## A search over pressure for a target mean nearest-neighbour distance in GaAl3N4 (Pm-3m)

The question is at which pressure the mean nearest-neighbour distance of GaAl3N4 (Pm-3m) reaches 2.071 Å, within 0.002 Å. We answer it with revPBE calculations in VASP. No settings other than 0, 4, 8 and 16 GPa can be used for a run.

At 16 GPa, the first calculation gives 2.030 Å. Known from physics: pressure usually brings the atoms closer together. With the current value too low, the search moves to 8 GPa and obtains 2.050 Å.

The last two runs, joined by a straight line, point to roughly -0.4 GPa. At 0 GPa, the nearest setting available, the result is 2.072 Å. With 2.072 Å at 0 GPa, the target of 2.071 Å is reached. In total, three runs were needed.

The table that follows records each run in turn, in the order of execution.

```
pressure (GPa)  mean nearest-neighbour distance (Å)
16                                            2.030
8                                             2.050
0                                             2.072
```